Matching a prescribed ionisation energy within a set of films that contain sulfur

Which of 8 films that contain sulfur has an ionisation energy of 6.33 eV, within 0.04 eV? We calculate ionisation energy for one candidate at a time, at the HSE06 level with VASP. Before the present calculations, each structure was relaxed with PBE. Earlier calculations give the band gap of each candidate, as listed below.

```
candidate	crystal structure	film	band gap (eV)
HgS(10-10)	P6_3mc	7.4 Å	1.3
Ge5S2O8(001)	–	9 Å, S at the surface	2.7
MgMnS2(010)	Cm	5.5 Å	2.2
GaInS3(11-20)	R3c	12.9 Å	2.5
Cd2HgSeS2(11-20)	P3m1	8.5 Å	2.0
ZnHg2SeS2(11-20)	P3m1	4.2 Å	2.4
HfPbS3(010)	Pnma	7.6 Å	2.7
ScInS3(010)	Cm	7.6 Å	2.5
```

The choice of candidates relies on a trend from earlier results for films that contain sulfur: a larger band gap mostly goes with a higher ionisation energy.

First in line is Ge5S2O8(001), with an ionisation energy of 7.75 eV.

Since the value is too high, Cd2HgSeS2(11-20) is tried next, having a smaller band gap of 2.0 eV. It yields 6.33 eV.

Matching the target of 6.33 eV, this crystal is the one sought, found after two runs.